## Searching among crystals of space group P-1 for a wanted mean nearest-neighbour distance

We search among 13 crystals of space group P-1 for one whose mean nearest-neighbour distance equals 2.2280 Å to within 0.0300 Å. Each candidate is calculated in turn, using PBEsol in the unnamed code.

We already have the mean atomic mass for all candidates, and it is listed below.

```
candidate    mean atomic mass (u)
LuV4AgO12                   37.70
NiP2O6                      24.07
NbAlO4                      30.65
NbAsO4                      38.64
Y2Sc4As3Te3                 80.43
LuTa4AgO12                  66.59
Al2AgAu                     89.70
KTlAs2F12                   38.83
RuP4                        44.99
Zr3HfSi8                    56.40
HfTa2Nb2C5                  78.63
TaVO5                       44.56
SiGe2SnO8                   35.00
```

Among crystals of space group P-1, a higher mean atomic mass has mostly gone together with a larger mean nearest-neighbour distance in earlier results, and the search uses this to decide which candidate to try.

1. The search begins with SiGe2SnO8, which yields 1.8444 Å.
2. That result is too low, so a crystal with a higher mean atomic mass comes next: Zr3HfSi8, whose mean atomic mass is 56.40 u. It gives 2.5593 Å.
3. Drawing a straight line through the two latest results, we expect the target near a mean atomic mass of 46.48 u. The closest remaining candidate is RuP4 (44.99 u), which yields 2.2102 Å.

This is within the tolerance around the target of 2.2280 Å, so the crystal sought has been found.